At which biaxial strain in the (10-10) plane does the mean nearest-neighbour distance of SrGaGeH (P3m1) reach 2.1344 Å, within 0.0010 Å? Calculations with PBEsol in CP2K 2026.2 answer this. The accessible settings are limited to -2, -1, 0, +1 and +2 %.

First run: 0 %, with 2.1293 Å. Because stretching a crystal usually moves its atoms apart, a value that is too low calls for a move to +2 %. That setting gives 2.1345 Å. This meets the target within the tolerance, and no further runs are needed.